**Selection of a crystal by elastic constant C33 from crystals that contain bismuth**

Among 11 crystals that contain bismuth, we search for one with an elastic constant C33 of 49.77 GPa, within 8.00 GPa. Candidates are calculated one at a time with PBEsol in the unnamed code.

The formation energy of each candidate is known from earlier calculations:

| candidate | formation energy (eV/atom) |
|---|---|
| Ca2ScBiO6 (R-3) | -2.501 |
| Li4TaNb2BiO12 (R3) | -2.311 |
| NaZr2BiO6 (R3) | -2.654 |
| Ba2NbBiO6 (P4/mmm) | -2.411 |
| LaSc2BiO6 (R3) | -3.001 |
| Bi4Se3 (R-3m) | -0.269 |
| Ga4CdBi4S (R3m) | -0.060 |
| RbBiTe2 (P6_3/mmc) | -0.597 |
| Sr2Ca2BiSbO (I4mm) | -1.657 |
| ScAlBi2O6 (P-6m2) | -2.154 |
| LiIn2BiSe2 (I-4m2) | -0.481 |

For crystals that contain bismuth, earlier results show that a higher formation energy mostly goes with a lower elastic constant C33, and the choice of candidates follows this. First, Ca2ScBiO6 is calculated: 147.55 GPa. Too high, so we move to a higher formation energy: Sr2Ca2BiSbO, with -1.657 eV/atom, gives 81.81 GPa. The result is too high. Next is RbBiTe2, whose formation energy is higher (-0.597 eV/atom), giving 45.20 GPa. The result meets the target of 49.77 GPa within tolerance, and the search ends with this crystal after three runs.